Among 14 crystals of space group P3m1, which one has a density of 3.09 g/cm³, to within 0.20 g/cm³? Candidates are calculated one after the other with PBE in VASP.

The table below gives the known mean atomic mass of every candidate.

| candidate | mean atomic mass (u) |
|---|---|
| GaSb3 | 109 |
| PtSiGe3 | 88 |
| ZnAs2C | 57 |
| Cd4SeS3 | 78 |
| Nb2PtSe5 | 97 |
| Tl3ICl2 | 135 |
| Al2InN3 | 35 |
| Zn7O | 59 |
| Al2InSb3 | 89 |
| Sn2H3Br | 53 |
| InSb2As3 | 97 |
| Al3Si2F | 26 |
| P | 31 |
| ZrNb2N4 | 48 |

Previous calculations on crystals of space group P3m1 show a tendency for the density to be higher when the mean atomic mass is higher. This tendency informs the choice of the next candidate.

Starting with Tl3ICl2, the result obtained is 5.94 g/cm³. As the result is too high, a candidate with a lower mean atomic mass is taken next. For Zn7O (59 u), the calculation gives 6.59 g/cm³. The result for Zn7O moved away from the target, contrary to the rule of thumb, which shows that the mean atomic mass is not the only factor. The search continues. Being above the target, this result points to a crystal with a lower mean atomic mass. P, whose mean atomic mass is 31 u, gives 3.01 g/cm³. The value agrees with the target of 3.09 g/cm³ within the tolerance, so this crystal is the one being looked for.